# Searching crystals that contain molybdenum for a target formation energy

Among 12 crystals that contain molybdenum, we seek one whose formation energy is −0.410 eV/atom, to within 0.020 eV/atom. Runs in the unnamed plane-wave code with PBE+D3(BJ) give the formation energy candidate by candidate.

The mean nearest-neighbour distance of each candidate is known from earlier calculations and appears below.

```
candidate          mean nearest-neighbour distance (Å)
WMoSe3S (Cm)                                     2.486
Cr2MoS6 (C2/m)                                   2.271
WMoSe4 (Pmmn)                                    2.529
W2Mo2Se5S3 (P3m1)                                2.478
W3MoTeSe7 (Pm)                                   2.558
ReMo3Se3S5 (P3m1)                                2.440
MoSnSe2S2 (P3m1)                                 2.554
W3MoSe6S2 (P3m1)                                 2.491
Mo2TeSeS2 (P3m1)                                 2.490
CrMoS4 (P-6m2)                                   2.342
ReMoS4 (Pmmn)                                    2.385
MoSO (P4/nmm)                                    2.248
```

Earlier results on crystals that contain molybdenum guide the selection. Where the mean nearest-neighbour distance is larger, the formation energy is mostly higher as well. The first calculation treats CrMoS4 and yields −0.906 eV/atom. That is too low, so the next candidate has a larger mean nearest-neighbour distance: MoSnSe2S2, at 2.554 Å. It gives −0.402 eV/atom. That is within the tolerance, so this crystal is the one sought. The search stops here.